We look for the pressure that brings the density of BaCa2Ti3O9 (Cmmm) to 4.860 g/cm³, allowing a tolerance of 0.008 g/cm³. The calculations use rigid-ion Morse in LAMMPS. Calculations are available only at 0, 1.5, 3, 4.5 and 6 GPa, so the answer has to be one of these settings.

Starting at 0 GPa, we find 4.710 g/cm³. 1.5 GPa is the next choice: the value is too low, and pressure raises the density. It yields 4.750 g/cm³. Fitting a straight line to the last two runs puts the target at about 5.6 GPa. We take 6 GPa, as close as we can get, and find 4.865 g/cm³. That is close enough to 4.860 g/cm³, and the search stops after three runs.

For reference, the table below gathers all the runs, in the order in which they were made.

| pressure (GPa) | density (g/cm³) |
|---|---|
| 0 | 4.710 |
| 1.5 | 4.750 |
| 6 | 4.865 |